A screen of crystals that contain oxygen by mean nearest-neighbour distance

The runs below search 13 crystals that contain oxygen for one whose mean nearest-neighbour distance is 2.36 Å, allowing 0.03 Å either way. Each run covers one candidate and uses PBE+D3(BJ) in Quantum ESPRESSO 7.5. Below, the candidates are listed with their mean atomic mass, which did not need to be calculated for the search.

| candidate | mean atomic mass (u) |
|---|---|
| CdPbO2 (Pmma) | 88 |
| P2Se2O (P4/nmm) | 47 |
| As2O3 (P2_1/c) | 40 |
| Al2O3 (R3m) | 20 |
| KClO3 (R3m) | 25 |
| PbO (Pbcm) | 112 |
| Sr2CuBr2O2 (I4/mmm) | 62 |
| KHg3O2 (Pmma) | 112 |
| CuSiO3 (Pmma) | 28 |
| MgIn2SiO6 (P-6m2) | 38 |
| GePbCO (P3m1) | 77 |
| MgPbO2 (P4mm) | 66 |
| CO2 (P6_222) | 15 |

Within crystals that contain oxygen, previous results show a link between the two properties: a higher mean atomic mass mostly means a larger mean nearest-neighbour distance. The next candidate is chosen with this in mind.

The first candidate is MgIn2SiO6, and its mean nearest-neighbour distance comes out as 1.91 Å. The last result is too low, so a crystal with a higher mean atomic mass is next: CdPbO2, whose mean atomic mass is 88 u. It gives 2.34 Å. With 2.34 Å, CdPbO2 reaches the target of 2.36 Å after two runs.